The aim is to find the biaxial strain in the (0001) plane at which HfS2 (CdI2 type) attains a maximum zone-centre phonon frequency without LO shift of 349.4 cm⁻¹ (tolerance 0.8 cm⁻¹). Calculations with PBE+D3(BJ) in VASP 6.6.1 are used to answer this. The runs were restricted to -3, -2, -1 and 0 %, and no other settings can be evaluated.

The run at 0 % returns 333.3 cm⁻¹.

An extreme setting was used for the first run, and the resulting value fell short of the target. The remaining settings all lie on one side of it. Of these, -2 % came next and gave 344.3 cm⁻¹.

A linear estimate from the last two results places the target near -2.9 %. At -3 %, the closest setting available, the value is 349.5 cm⁻¹.

The target is thereby reached within the tolerance, which ends the search after a total of three runs.